Shear strain between [1-100] and [11-20] as a control on the minimum direct gap of Mg3Cd3SeS5 (P3m1)

Using HSE06@PBE in GPAW, we look for the shear strain between [1-100] and [11-20] that brings the minimum direct gap of Mg3Cd3SeS5 (P3m1) to 2.536 eV, allowing a tolerance of 0.007 eV. The geometries were taken from an earlier relaxation with PBE. No settings other than 0, +2.25, +4.5 and +6.75 % were considered in the runs.

We begin at +6.75 %, where the calculation yields 2.391 eV.

Starting from an end setting, the search obtained a value below the target, so only settings on the opposite side remain under consideration. Of these, +2.25 % is taken next and gives 2.490 eV.

From a linear estimate based on the last two runs, the target should lie near +0.2 %. A run at the nearest available setting, 0 %, gives 2.532 eV.

That result is close enough to the target, so no further runs are needed. In total the search took three runs.